This search looks for a crystal among 11 crystals that contain gallium whose longitudinal speed of sound comes to 5.84 km/s, to within 0.10 km/s. Each is calculated in turn with r2SCAN in GPAW.

Volume per atom of the candidates, from earlier calculations:

| candidate | structure | volume per atom (Å³) |
|---|---|---|
| LiGa | Fd-3m | 14.9 |
| Al3GaSb4 | P-43m | 29.3 |
| SrGaGeH | P3m1 | 19.3 |
| NaGaSe2 | I-42d | 26.5 |
| Li2Ga2TeSe3 | C2 | 25.0 |
| Ga2TeSeS | Cc | 27.5 |
| AlGaCo | half-Heusler | 14.8 |
| Cs2AlGaS4 | C2 | 31.4 |
| LiGa2Ni | Heusler | 12.5 |
| Al3GaRu2 | C2 | 13.8 |
| Ga2SbP | P-4m2 | 24.4 |

Earlier results for crystals that contain gallium show that a larger volume per atom mostly comes with a lower longitudinal speed of sound. This guides the choice of candidate.

First candidate: Ga2TeSeS. Longitudinal speed of sound: 3.51 km/s. Result too low. Next candidate Al3GaRu2, volume per atom 13.8 Å³, smaller than before. Result 6.86 km/s. Linear estimate: volume per atom near 18.0 Å³. SrGaGeH, at 19.3 Å³, is nearest among those left and gives 4.72 km/s. From a linear estimate, the target lies at a volume per atom of about 16.4 Å³. LiGa has 14.9 Å³ and yields 4.80 km/s. This lies below the target. A crystal with a smaller volume per atom is tried next: AlGaCo, at 14.8 Å³. The result is 5.82 km/s. Match found after five runs: this is the crystal that was sought.